Which of 11 crystals of space group R3m has a minimum direct gap of 1.07 eV, within 0.04 eV? The minimum direct gap is calculated with LDA in Quantum ESPRESSO, one candidate at a time. All crystal structures had been relaxed with PBEsol before these calculations. Listed below: the known mean atomic mass of all candidates.

<table>
<tr><th>candidate</th><th>mean atomic mass (u)</th></tr>
<tr><td>AlBSbAs</td><td>58.6</td></tr>
<tr><td>TiSiC2</td><td>25.0</td></tr>
<tr><td>Ga4In3P7</td><td>60.0</td></tr>
<tr><td>Al4SbAs2P</td><td>51.3</td></tr>
<tr><td>Zn2TeS</td><td>72.6</td></tr>
<tr><td>Mg2Zn3O5</td><td>32.5</td></tr>
<tr><td>Zn2SeS</td><td>60.4</td></tr>
<tr><td>Cd3PbTe4</td><td>131.9</td></tr>
<tr><td>CaAlInO4</td><td>35.1</td></tr>
<tr><td>Y2ScAlN4</td><td>38.2</td></tr>
<tr><td>AlGaIn2N4</td><td>47.8</td></tr>
</table>

Guiding the choice is a trend from earlier results for crystals of space group R3m: those with a higher mean atomic mass mostly have a smaller minimum direct gap. For Al4SbAs2P, the first candidate, the minimum direct gap is 0.66 eV. With the value too low, Mg2Zn3O5 is tried next for its lower mean atomic mass of 32.5 u. Result: 1.33 eV. Linear estimate: a mean atomic mass near 39.8 u. The closest remaining candidate is Y2ScAlN4 at 38.2 u, which yields 1.05 eV. This crystal is the one sought, matching 1.07 eV. The search ends after three runs.